Picking out one of the crystals that contain germanium by its mean nearest-neighbour distance

Out of 9 crystals that contain germanium, which one has a mean nearest-neighbour distance of 2.3625 Å within 0.0040 Å? Candidates are calculated one at a time with PET-OMat-S in UPET 0.3.1 to answer this.

The table below gives the mean atomic mass of each candidate, which is already available.

| candidate | mean atomic mass (u) |
|---|---|
| Si3Ge4Sn2C (Imm2) | 62.42 |
| NiPd2PtSi2Ge2 (Pm) | 83.51 |
| CoPt3Si3Ge (Pm) | 100.13 |
| Ni4SiGe3 (Cm) | 60.09 |
| SiGe2P4 (P2_1/m) | 42.46 |
| Co4Si3Ge (R3) | 49.08 |
| Fe6SiGe2 (P-62m) | 56.49 |
| Ge5SnPb4 (I-4) | 131.07 |
| CoIrGe2 (P2_1) | 99.10 |

The choice of candidates is guided by earlier results for crystals that contain germanium, in which a higher mean atomic mass has mostly gone together with a larger mean nearest-neighbour distance.

The first candidate is CoPt3Si3Ge, and its mean nearest-neighbour distance comes out at 2.3832 Å. As the result lies above the target, the search continues with CoIrGe2, where the mean atomic mass is lower at 99.10 u, and obtains 2.3809 Å. The result is too high, so a crystal whose mean atomic mass is lower comes next. That is NiPd2PtSi2Ge2 (83.51 u), which gives 2.4358 Å. The result for NiPd2PtSi2Ge2 moved away from the target, against the rule of thumb, so the mean atomic mass is evidently not all that matters. The search continues regardless. Being too high, this calls for a candidate with a mean atomic mass that is lower. Si3Ge4Sn2C, at 62.42 u, gives 2.3634 Å. This is the one we were after, which ends the search after four runs.